Using SevenNet-l3i5 in SevenNet, we looked for the pressure at which the volume per atom of GeTe (R3m) equals 26.13 Å³ to within 0.20 Å³. Runs are only possible at the following settings: 0, 1.5, 3 and 4.5 GPa.

Starting from 0 GPa, the result is 28.43 Å³. Our current value is too high. Physics points the way here: pressure lowers the volume per atom. Following that, we moved to 1.5 GPa and obtained 27.01 Å³. The linear estimate from the last two runs is about 2.4 GPa. The closest setting we can use is 3 GPa, which yields 25.99 Å³. That is close enough to the target of 26.13 Å³, and no further runs are needed.